Aim of these runs: find the biaxial strain in the (001) plane at which the volume per atom of BaSrTi2O6 (Fm-3m) comes to 12.56 Å³ within 0.04 Å³. Method: rigid-ion Morse, program: LAMMPS. My calculations are restricted to 0, +1.5, +3 and +4.5 %, so the answer has to come from those runs.

Starting point: +1.5 %, giving 12.64 Å³. The last result is too high, and stretching a crystal usually gives it more volume. I therefore chose 0 % as the next setting. Result: 12.46 Å³. Neither 0 % nor +1.5 % gets within the tolerance of the target, although 12.56 Å³ lies between their results and no setting lies between them. I record +1.5 % as closest, at 12.64 Å³. By linear interpolation, 12.56 Å³ would be reached at about +0.8 %.